For W3MoSe8 (Imm2), the biaxial strain in the (010) plane is sought at which the in-plane stress equals 4.0 GPa within a tolerance of 0.5 GPa. The calculations are done with PBE+D3(BJ) in VASP 6.6.1. A run may be performed at each of the settings -2, -1, +1 and +2 %, but at no other setting.

At -2 %, the first calculation yields -5.0 GPa. The result so far is too low, and since more stretching needs more tensile stress, the setting +1 % is the appropriate next step. It gives 2.2 GPa. The straight line through the two most recent results meets the target at roughly +1.8 %. At +2 %, the nearest setting available, the result is 4.3 GPa. This lies within the tolerance of the target value, and no further runs are needed.